A target lattice parameter b of 4.146 Å, with a tolerance of 0.004 Å, is set for MgZn4Te2Se3 (Cm). The required share of Se replaced by As is located by calculations with PBEsol in the unnamed plane-wave code. The available settings are limited to 0, 6.67, 11.11 and 16.67 %.

The first run, at 6.67 %, gives 4.135 Å. This is too low, and one run does not show which way to go, so a second run is made at 16.67 %. It gives 4.078 Å. The last step went the wrong way, so 0 %, on the other side, is run next. It gives 4.155 Å. 4.146 Å is bracketed by the results for 0 % and 6.67 %, two neighbouring settings, but neither result is within the tolerance, so no setting is found. The nearest result, 4.155 Å, was obtained for 0 %. Interpolation along a straight line between the two gives about 3.0 %.